Search for a specified band gap among crystals that contain germanium

This memo describes a search among 12 crystals that contain germanium for one with a band gap of 2.1 eV, within 0.2 eV. Candidates are calculated one by one with PBE0@PBE in GPAW. All crystal structures had been relaxed with r2SCAN before the present calculations were made.

The mean atomic masses of the candidates are known beforehand and are tabulated below.

```
candidate,mean atomic mass (u)
Hf2GeO6 (P-3m1),58.40
CsKGe2Br6 (Pm),79.67
Zn4Si3GeN8 (P1),33.15
CaGaGeH (P3m1),45.86
GeSnSeS (R3m),75.59
Si5Ge3 (Cmm2),44.79
GeO2 (C222_1),34.88
Si2Ge3Sn (Imm2),65.46
Si11Ge5 (Pm),42.01
SiGe (P-3m1),50.36
K2GeSnCl6 (Pm),48.22
ZrSi2Ge4SnO16 (Cm),33.86
```

Earlier results for crystals that contain germanium show that those with a higher mean atomic mass mostly have a smaller band gap. This guides the choice of the next candidate.

For GeO2, the first candidate, the calculated band gap is 6.2 eV. The result lies above the target, so GeSnSeS is taken next because of its higher mean atomic mass of 75.59 u. It gives 0.9 eV. Drawing a straight line through the two most recent results gives a mean atomic mass of roughly 66.37 u. Among those left, Si2Ge3Sn (65.46 u) is nearest and yields 1.5 eV. Using a linear estimate from the last two results, the target corresponds to a mean atomic mass of about 55.33 u. Hf2GeO6 is closest with 58.40 u, and its calculation yields 4.4 eV. The results to date indicate that the sought crystal would have its mean atomic mass in the range 58.40 u to 65.46 u. This follows from the rule that directed the search. Of the candidates still untried, none falls within this range. The best result obtained was 1.5 eV, for Si2Ge3Sn.